Here we have 8 indium-doped crystals, and we want the one whose change in volume per atom is 2.484 %, give or take 0.200 %. The change in volume per atom of each candidate gets calculated with r2SCAN in VASP, one after the other. The table below lists the distance to the site's neighbours of each candidate, known from earlier calculations.

| candidate | crystal structure | defect | mean distance to neighbours (Å) |
|---|---|---|---|
| ZnGeN2 | R-3m | In-doped, cell of 28 atoms | 2.256 |
| ZrHfTi2Si4 | P-1 | In-doped, cell of 32 atoms | 2.774 |
| Mg2Hf3O8 | P6_3mc | In-doped, cell of 26 atoms | 2.215 |
| SnPb4Te5 | R-3m | In-doped, cell of 30 atoms | 3.208 |
| TiSn3SeS7 | Cm | In-doped, cell of 24 atoms | 2.632 |
| MgH2 | rutile | In-doped, cell of 48 atoms | 2.054 |
| Al2GaAs3 | Imm2 | In-doped, cell of 30 atoms | 2.607 |
| Rb2SnBr6 | Fm-3m | In-doped, cell of 36 atoms | 2.681 |

So for indium-doped crystals, earlier results say the distance to the site's neighbours and the change in volume per atom mostly move in opposite directions. A larger distance to the site's neighbours tends to mean a smaller change in volume per atom, and we pick on that basis.

Starting with In-doped ZrHfTi2Si4, we get a change in volume per atom of 2.059 %.

This undershoots. The search turns to In-doped Rb2SnBr6, whose distance to the site's neighbours is smaller at 2.681 Å. The result is -0.549 %.

Here the rule of thumb fails, since In-doped Rb2SnBr6 ends up further from the target, so something besides the distance to the site's neighbours plays a part. With the value too low, the next candidate is In-doped MgH2, with a smaller distance to the site's neighbours (2.054 Å). It yields 2.429 %.

Here we have it: this crystal is the one we wanted.